## Crystals of space group P6_3mc: search by maximum zone-centre phonon frequency without LO shift

Among 11 crystals of space group P6_3mc, we look for a maximum zone-centre phonon frequency without LO shift of 732 cm⁻¹, within 30 cm⁻¹. One candidate at a time, SevenNet-l3i5 calculations in SevenNet 0.13.0 give the maximum zone-centre phonon frequency without LO shift. For each candidate, we already know the bulk modulus from previous calculations. The table collects these values.

```
candidate  bulk modulus (GPa)
ZnO                       134
LaAuPb                     61
TiSiO4                    105
VSiC2                     234
Mg2Hf3O8                  126
Zn3Te2Se                   47
NbGaC2                    211
TaGaC2                    244
ZrSiC2                    143
SiSnC2                    154
Mg3Te2Se                   35
```

Among crystals of space group P6_3mc, a higher bulk modulus mostly goes with a higher maximum zone-centre phonon frequency without LO shift, according to earlier results. This guides which candidate we try.

Our first calculation, for Zn3Te2Se, yields 195 cm⁻¹.

The value falls short, and SiSnC2 (bulk modulus 154 GPa, which is higher) comes next, giving 863 cm⁻¹.

From the last two points, a straight line gave about 133 GPa for the bulk modulus at the target. ZnO, with 134 GPa, was nearest among those left and gave 528 cm⁻¹.

A straight line through the last two results puts the target at a bulk modulus of about 146 GPa. Of the crystals left, ZrSiC2 comes nearest, with 143 GPa. It gives 715 cm⁻¹.

This crystal matches the target of 732 cm⁻¹, and the search ends.